Out of 9 crystals of three elements we seek one whose electronic permittivity is 9.83 to within 0.10, computing the electronic permittivity for one candidate at a time with PBE in VASP 6.6.1.

The table below summarises the minimum direct gap for each candidate, taken from earlier calculations.

```
candidate         minimum direct gap (eV)
ZrSiO4 (P-42_1m)                     2.73
GaInO3 (R32)                         1.57
Hf3TiO8 (C2/m)                       2.46
Na2PtO2 (Immm)                       1.94
GaAlN2 (R-3m)                        2.61
CsNbO3 (Amm2)                        4.22
YGa2N3 (P-3m1)                       1.39
YNbO4 (P-4m2)                        2.08
Si3CO8 (C2)                          5.77
```

For crystals of three elements, earlier results suggest that the minimum direct gap and the electronic permittivity mostly move in opposite directions. Candidates with a larger minimum direct gap are therefore expected to have a lower electronic permittivity. ZrSiO4 is calculated first, and its electronic permittivity is 4.62. The value is too low. We move to a smaller minimum direct gap and take GaInO3 (1.57 eV), which gives 4.92. Since the value is too low, the next crystal should have a smaller minimum direct gap. The choice is YGa2N3, at 1.39 eV, and it yields 9.87. That is within the tolerance, so this is the crystal the search was meant to find.